# Finding the pressure at which Hf2TiO6 (Immm) reaches a target lattice parameter a

Calculations with MACE-MPA-0 in MACE are used to determine the pressure at which the lattice parameter a of Hf2TiO6 (Immm) equals 3.51 Å, within a tolerance of 0.01 Å. The setup permits calculations at 0, 2, 4 and 8 GPa, and no other values can be chosen.

At 2 GPa, the calculation yields 3.54 Å. The value obtained so far is too high. Since pressure usually shortens the lattice parameters, the next run uses 4 GPa, which gives 3.53 Å. A straight line through the last two runs reaches the target at about 8.0 GPa. The nearest available setting is 8 GPa, which gives 3.51 Å. With this value the target of 3.51 Å is met within the tolerance, and the search is finished.